### Finding the biaxial strain in the (110) plane that gives MgAg (CsCl type) the wanted density

The aim is to find the biaxial strain in the (110) plane at which MgAg (CsCl type) reaches a density of 5.805 g/cm³, to within 0.009 g/cm³. We use PBE calculations, run in VASP 6.6.1. The workflow supports runs at 0, +0.8, +1.6 and +2.4 % and at no other settings.

The starting point is +0.8 %, with a result of 5.861 g/cm³. With the value too high at this point, the physics helps: stretching a crystal usually lowers its density. Following that, the next setting is +2.4 %, which gave 5.740 g/cm³. The linear estimate from the last two runs is about +1.54 %. The nearest setting we can use is +1.6 %, and it gives 5.800 g/cm³. That is within the tolerance, so the search stops here.